The aim is to find, among 10 crystals that contain palladium, one whose formation energy equals −0.332 eV/atom within 0.020 eV/atom. Candidates are calculated one at a time with r2SCAN, using GPAW 26.7.0.

Below, each candidate is listed with its known mean atomic mass.

```
candidate	structure	mean atomic mass (u)
BaCaPd4As4	I4/mmm	90.28
Li2AlPd	F-43m	36.82
Fe3Pd3Pt2	P-4m2	109.62
AuPdBi8	C222	197.52
InNiPdSb	Pmn2_1	100.42
PdPt	Imma	150.75
PdPt3	Cu3Au type	172.91
PdPt	Fd-3m	150.75
Ag6AuPd	P4/mmm	118.83
NiPd2RuSi4	Pm	60.62
```

For crystals that contain palladium, earlier results indicate that the formation energy is mostly higher where the mean atomic mass is higher. This trend guides the search.

We start with AuPdBi8, which gives 0.027 eV/atom.

Since the result exceeds the target, the next candidate has a lower mean atomic mass. This is Ag6AuPd (118.83 u), which gives −0.070 eV/atom.

Being above the target, the result calls for a lower mean atomic mass. The next candidate, BaCaPd4As4 at 90.28 u, gives −0.773 eV/atom.

From the last two results, a linear estimate suggests a mean atomic mass of about 108.19 u. Among the remaining crystals, Fe3Pd3Pt2 (109.62 u) is closest, and its value is −0.202 eV/atom.

A straight line through the two most recent results meets the target at a mean atomic mass near 105.22 u. The nearest remaining candidate, InNiPdSb with 100.42 u, gives −0.321 eV/atom.

It is the crystal that was looked for, and the search ends here.